**Finding a crystal with a chosen effective electron mass among crystals that contain silicon**

Among 11 crystals that contain silicon, one with an effective electron mass of 0.57 mₑ is wanted, to within 0.02 mₑ. The effective electron mass is obtained for each candidate in turn with GLLB-SC, using GPAW 26.7.0. Before these calculations, the crystal structures were relaxed with r2SCAN.

The table below gives the minimum direct gap of each candidate, taken from earlier calculations.

| candidate | structure | minimum direct gap (eV) |
|---|---|---|
| SiO2 | P6_222 | 9.98 |
| Ti2Si3C5 | P3m1 | 2.30 |
| HfSiO4 | P-42_1m | 6.12 |
| Si7GeC8 | P3m1 | 4.48 |
| SiGe3O8 | C2 | 6.90 |
| SiGe5N8 | Pm | 4.20 |
| Si2GeO6 | C222 | 8.21 |
| SiS2 | P6_222 | 3.63 |
| Si10GeSn | Cm | 1.22 |
| ZrSi2GeO8 | C2/m | 5.88 |
| Si2SnO6 | C2/c | 6.25 |

The choice is guided by earlier results for crystals that contain silicon: within that group, those with a larger minimum direct gap mostly show a larger effective electron mass.

1. The first candidate is Si2SnO6, with an effective electron mass of 0.54 mₑ.
2. Since the result falls short of the target, SiGe3O8 is chosen next for its larger minimum direct gap of 6.90 eV. Its value is 0.56 mₑ.

The crystal sought has therefore been found, after two runs.